Which of 10 crystals of three elements has a transverse speed of sound of 5.41 km/s (tolerance 0.08 km/s)? Candidates are evaluated sequentially with r2SCAN in the unnamed code. Known values of mean atomic mass for all candidates are as follows.

<table>
<tr><th>candidate</th><th>structure</th><th>mean atomic mass (u)</th></tr>
<tr><td>ZrMoN2</td><td>P-6m2</td><td>53.8</td></tr>
<tr><td>W2MoO9</td><td>Cmmm</td><td>50.6</td></tr>
<tr><td>VWN2</td><td>Imm2</td><td>65.7</td></tr>
<tr><td>Si2Ge3Sn</td><td>Cmc2_1</td><td>65.5</td></tr>
<tr><td>TiAlIr2</td><td>P4/mmm</td><td>114.8</td></tr>
<tr><td>GePb2C</td><td>P-4m2</td><td>124.8</td></tr>
<tr><td>YAlN2</td><td>P4/mmm</td><td>36.0</td></tr>
<tr><td>Co2Ni4Pt3</td><td>C2/m</td><td>104.2</td></tr>
<tr><td>VWC2</td><td>P-3m1</td><td>64.7</td></tr>
<tr><td>GaAlP2</td><td>P3m1</td><td>39.7</td></tr>
</table>

Previous results for crystals of three elements establish a tendency for the transverse speed of sound to be lower where the mean atomic mass is higher. The search makes use of this. Initial candidate: GePb2C, with 1.55 km/s. The result is too low. Next is a crystal with a lower mean atomic mass: YAlN2, with 36.0 u. It gives 5.38 km/s. As this result lies within tolerance of the target value, this crystal is the one sought.